Task: among 10 crystals of space group C2 that contain oxygen, identify one whose mean nearest-neighbour distance is 1.6566 Å to within 0.0200 Å. The mean nearest-neighbour distance is obtained with PBEsol calculations in Quantum ESPRESSO 7.5, one crystal at a time.

Each candidate's mean atomic mass is already available and is listed here.

| candidate | mean atomic mass (u) |
|---|---|
| KCuH2O2 | 23 |
| Si6GeSnO16 | 26 |
| BPS2O2 | 23 |
| TiGe2O6 | 32 |
| Al3AsP2O12 | 23 |
| YScSi2O7 | 27 |
| Ti4GeSnO12 | 32 |
| Zr2HfTiS4O4 | 50 |
| Cs3RbO4 | 69 |
| SiGe3O8 | 31 |

Earlier results suggest that, for crystals of space group C2 that contain oxygen, a higher mean atomic mass usually comes with a larger mean nearest-neighbour distance, so we choose accordingly.

First, YScSi2O7: 1.7286 Å.

Too high. We therefore take KCuH2O2, whose mean atomic mass is lower (23 u), and obtain 1.4011 Å.

A linear estimate from the last two results gives a mean atomic mass of roughly 26 u. The closest remaining candidate is Si6GeSnO16, at 26 u, which gives 1.6380 Å.

That matches the target within the tolerance, and the search is complete after three runs.